Selection of a crystal with a target product of resistivity and mean free path from crystals of space group R3m that contain silver

The target is a product of resistivity and mean free path of 9.75 ×10⁻¹⁶ Ω m², within 0.07 ×10⁻¹⁶ Ω m², among 9 crystals of space group R3m that contain silver. The product of resistivity and mean free path is obtained for one candidate at a time from PBE calculations in VASP 6.6.1.

The table below gives, for each candidate, the volume per atom from earlier calculations.

| candidate | volume per atom (Å³) |
|---|---|
| Co2Cu2Ag | 12.877 |
| Al2Cu2Ag | 14.704 |
| TiAl2Ag | 16.803 |
| AlCu3Ag | 13.975 |
| Al3CoAg | 15.314 |
| Al3CuAg | 15.748 |
| Al3NiAg | 15.383 |
| Ti2Cu2Ag | 15.321 |
| Al2NiAg | 15.074 |

In earlier results for crystals of space group R3m that contain silver, the volume per atom and the product of resistivity and mean free path mostly rise together: a larger volume per atom goes with a larger product of resistivity and mean free path. This is used to select candidates.

The search begins with TiAl2Ag, which gives 17.35 ×10⁻¹⁶ Ω m². This is too high, so a crystal with a smaller volume per atom is taken next: AlCu3Ag, whose volume per atom is 13.975 Å³. It gives 9.74 ×10⁻¹⁶ Ω m². This crystal is the one looked for, and no further candidates need to be examined.